We search 8 crystals of space group P4/nmm that contain oxygen for a volume per atom of 16.59 Å³, within 0.40 Å³, calculating one candidate at a time with optB88-vdW in SIESTA.

The table lists the mean atomic mass of each candidate, which we already know.

| candidate | mean atomic mass (u) |
|---|---|
| GeO | 44 |
| LaIO | 94 |
| YIO | 77 |
| PbO | 112 |
| BiIO | 117 |
| MgZnO2 | 30 |
| BaO | 77 |
| SnO | 67 |

Earlier results on crystals of space group P4/nmm that contain oxygen point to a trend: where the mean atomic mass is higher, the volume per atom is mostly larger. This trend guides the choice.

1. The first candidate is BaO. It gives 20.55 Å³.
2. Since the value lies above the target, we move to a lower mean atomic mass and take SnO, at 67 u. It yields 19.13 Å³.
3. Linear estimate: a mean atomic mass of about 49 u. Among the remaining crystals, GeO (44 u) comes nearest, and its result is 15.19 Å³.

With a target of 16.59 Å³, the results and the search rule bound the mean atomic mass below by 44 u and above by 67 u. No untried candidate lies within these bounds, so the search stops after three runs without a result. The closest result is that of GeO, 15.19 Å³.